Reaching a wanted volume per atom in FeCo2WP2 (Pmc2_1): a scan of the biaxial strain in the (001) plane

The question here is which biaxial strain in the (001) plane brings the volume per atom of FeCo2WP2 (Pmc2_1) to 11.18 Å³ within 0.02 Å³. It is answered with MACE-MPA-0 calculations in MACE. The choice is limited to -4.5, -3, -1.5 and 0 %, because runs were possible only at these settings.

Starting at 0 % gives a value of 11.34 Å³. Up to this point the value was too high. It is known that stretching a crystal usually gives it more volume, so the search moved to -3 % and obtained 11.03 Å³. The last two runs give a linear estimate of about -1.5 %. The nearest setting to this is -1.5 %, where the result is 11.17 Å³. This meets the target within the tolerance, which ended the search.